**Pb2BrClF2 (P4mm): uniaxial stress against strain along [100] under uniaxial stress**

For Pb2BrClF2 (P4mm), the uniaxial stress depends on the strain along [100] under uniaxial stress. This search finds the strain along [100] under uniaxial stress that gives a uniaxial stress of -0.71 GPa, within 0.10 GPa. The calculations are done with PBE in the unnamed code. Only the settings -3, -1.5, +1.5 and +3 % are available for runs.

The first run is at +1.5 %. It gives 0.64 GPa. The current value is too high. It is known that more stretching needs more tensile stress. The search therefore moves to -3 %, which gives -1.36 GPa.

A linear estimate from the last two runs puts the target near -1.5 %. The closest setting that can be used is -1.5 %. It gives -0.67 GPa. The result matches the target of -0.71 GPa within the tolerance. No further runs are needed.